In this example we had 11 crystals of space group F-43m and wanted to find one with a mean nearest-neighbour distance of 2.16 Å, within 0.03 Å. We calculated the mean nearest-neighbour distance with SevenNet-l3i5 in SevenNet, one candidate at a time. The table below lists the mean atomic mass of each candidate, which was already known before the search.

| candidate | mean atomic mass (u) |
|---|---|
| MnCoNiGe | 61.3 |
| BaSrDyTaO6 | 66.4 |
| CaNdTaZnO6 | 52.7 |
| CaSeO4 | 30.5 |
| SrSeO4 | 38.4 |
| CsKSiF6 | 34.9 |
| BaSrScTaO6 | 54.7 |
| SrCaHfTiO6 | 45.0 |
| TaWMo2 | 139.2 |
| BaSeO4 | 46.7 |
| Li2GaRh | 46.6 |

Our choice was guided by earlier results for crystals of space group F-43m. In those, a higher mean atomic mass had mostly come with a larger mean nearest-neighbour distance.

As the first candidate we took BaSrScTaO6. The result was 2.20 Å.

The result was above the target. We therefore picked CaNdTaZnO6, with a lower mean atomic mass of 52.7 u, and got 2.15 Å.

That was close enough: CaNdTaZnO6 gave 2.15 Å. We needed two runs to find it.